The target is an electron affinity of 3.566 eV, within 0.080 eV. There are 8 single layers to choose from. Each is calculated in turn with HSE06@PBE in GPAW. The structures used here were relaxed with r2SCAN+D3(BJ) before these calculations were made. Earlier calculations give the band gap of each candidate. The table lists these values.

| candidate | band gap (eV) |
|---|---|
| LaIO | 5.4 |
| Mg3ICl5 | 6.1 |
| AlCl3 | 7.1 |
| SiP2 | 2.3 |
| Bi2TeSe2 | 1.7 |
| PbI2 | 3.2 |
| LiHO | 5.6 |
| CdBr2 | 4.4 |

For single layers, earlier results link the band gap and the electron affinity. A larger band gap mostly means a smaller electron affinity. The choice of candidates follows this rule.

We start with LaIO, which gives 1.815 eV. This is under the target. Next is PbI2, with a smaller band gap of 3.2 eV. The result is 3.588 eV. This is the crystal we were looking for. No more candidates are needed.